We want to find the biaxial strain in the (001) plane at which Se (Pm-3m) has a density of 5.856 g/cm³, give or take 0.020 g/cm³. The runs use PBEsol in VASP. The settings available for a run are 0, +1.2, +2.4 and +3.6 %, and nothing in between.

Our first setting is 0 %, which gives 6.066 g/cm³. The current result is too high. It is known that stretching a crystal usually lowers its density, so the search continues with +1.2 %. This gives 5.949 g/cm³. Going by a straight line through the two latest results, the target should be at roughly +2.2 %. So we take +2.4 %, the nearest available, and obtain 5.851 g/cm³. At +2.4 % we reach 5.851 g/cm³, so the target is met. In all, three runs were needed.